### Biaxial strain in the (001) plane as a route to a target in-plane stress in GaP (zinc blende)

To find the biaxial strain in the (001) plane that brings the in-plane stress of GaP (zinc blende) to -1.442 GPa within 0.100 GPa, runs with PBEsol in Quantum ESPRESSO are made at several settings. Runs could be performed at -1, -0.5, +0.5 and +1 % and at no other settings.

Starting at -0.5 %, the value obtained is -0.794 GPa. The value so far was too high. Since more stretching needs more tensile stress, the next run moved to -1 %, which gave -1.465 GPa.

The result falls within the tolerance, which concluded the search. By interpolation, the value would be exactly -1.442 GPa at about -0.983 %.